At what share of Hf replaced by Ge does Hf3N2O3 (Cmcm) have a maximum zone-centre vibration frequency of 774.9 cm⁻¹, within 5.0 cm⁻¹? Calculations with PBEsol in the unnamed code answer this. The data cover the settings 33.3, 50, 83.3 and 100 % and no others.

The search begins at 100 %, with a result of 843.5 cm⁻¹. Too high a value at the very first setting, which lies at one end of the range, leaves settings on one side only. Of these, 50 % is tried next and gives 776.7 cm⁻¹. With that, the result lies within the tolerance, and the search stops after two runs.